The question addressed is at which strain along [111] under uniaxial stress the band gap of MgO (rock salt) comes to 6.30 eV, within 0.02 eV. It is answered with HSE06@PBE calculations in GPAW 26.7.0. The geometries used here were obtained from an earlier relaxation with PBEsol. Calculations can be carried out at 0, +1, +2 and +3 % and at no other settings.

The initial calculation is performed at 0 % and yields 6.52 eV. The first run was made at one end of the available settings, and its value was too high. Only settings on one side remain, so +2 % was run next. It gave 6.30 eV. The target of 6.30 eV is thereby met within the tolerance. No further runs are needed.